Choosing among sheets that contain chlorine to match a set in-plane Young's modulus

The aim is to find a crystal among 11 sheets that contain chlorine whose in-plane Young's modulus is 35 N/m, accurate to 1 N/m. Candidates are run one at a time with PBE in SIESTA.

Earlier calculations give the following mean nearest-neighbour distances for the candidates.

| candidate | mean nearest-neighbour distance (Å) |
|---|---|
| MgZnCl4 | 2.518 |
| SnCl2 | 2.902 |
| CaZnCl4 | 2.564 |
| FeBrCl | 2.530 |
| InCl | 2.893 |
| VCl3 | 2.390 |
| YCl3 | 2.656 |
| BiCl3 | 2.780 |
| CrCl3 | 2.363 |
| VCrCl6 | 2.367 |
| NiBrCl | 2.464 |

Earlier results for sheets that contain chlorine show that those with a larger mean nearest-neighbour distance mostly have a lower in-plane Young's modulus, which guides the choice.

We start with VCl3, which gives 25 N/m. The value falls short of the target, which points to a smaller mean nearest-neighbour distance. The next candidate is CrCl3, with 2.363 Å, giving 35 N/m. This is the crystal in question, found after two runs.